Finding the number of layers at which PbI2 (P6_3mc) reaches a wanted minimum direct gap

We look for the number of layers at which PbI2 (P6_3mc) has a minimum direct gap of 2.86 eV (to within 0.03 eV), using r2SCAN+rVV10 in VASP. We used structures previously relaxed at the r2SCAN+D3(BJ) level. Runs can be performed at 1, 2, 3 and 4 layers, but not at any intermediate setting.

The first calculation, at 4 layers, yields 2.67 eV.

Starting from an extreme setting, the first result came out too low. This leaves the settings on one side only, and the next run, with 2 layers, yields 2.86 eV. That result meets the target of 2.86 eV within the tolerance, and we stop after two runs.